The question is at which biaxial strain in the (0001) plane the mean nearest-neighbour distance of GaSe (P6_3/mmc) reaches 2.453 Å, within 0.001 Å. I answered it with PBE+D3(BJ) calculations in GPAW. The choice is limited to -2.25, -1.5, -0.75 and 0 %, so any answer has to be one of those.

A first calculation at 0 % comes out at 2.467 Å. At this point the result is too high. The physics helps here: stretching a crystal usually moves its atoms apart. So -0.75 % is the sensible next step, and it returns 2.462 Å. Fitting a straight line to the last two runs suggests -2.10 %. The closest setting on offer is -2.25 %, and the result is 2.453 Å. The result is within the tolerance around the target, which ends the search after three runs.